### The volume per atom across crystals that contain potassium and how to locate a target value

We have 11 crystals that contain potassium and want one with a volume per atom of 42.65 Å³, give or take 1.00 Å³. The volume per atom is calculated with PBEsol, using VASP 6.6.1, for one crystal at a time. The table below lists the mean atomic mass of each candidate, which is already known.

| candidate | structure | mean atomic mass (u) |
|---|---|---|
| KSnBr5 | P4/mmm | 80 |
| K2ZnI4 | P4/mmm | 93 |
| KMgI3 | cubic perovskite | 89 |
| KI | rock salt | 83 |
| RbK2YF6 | I4mm | 37 |
| K2TaNbO6 | P4/mmm | 45 |
| KCdCO3F | P-6m2 | 33 |
| K2Pd | P4/mmm | 62 |
| KCl | NiAs type | 37 |
| KScS2 | P1 | 37 |
| KAg4Br | I4/mcm | 92 |

Among crystals that contain potassium, a higher mean atomic mass has mostly gone with a larger volume per atom in earlier results. This tells us where to look first.

We begin with KSnBr5, which gives 28.94 Å³. The result is below the target, so the next candidate should have a higher mean atomic mass. We take K2ZnI4, whose mean atomic mass is 93 u, and get 42.45 Å³. This crystal is the one we were looking for, since its result lies within the tolerance of the target.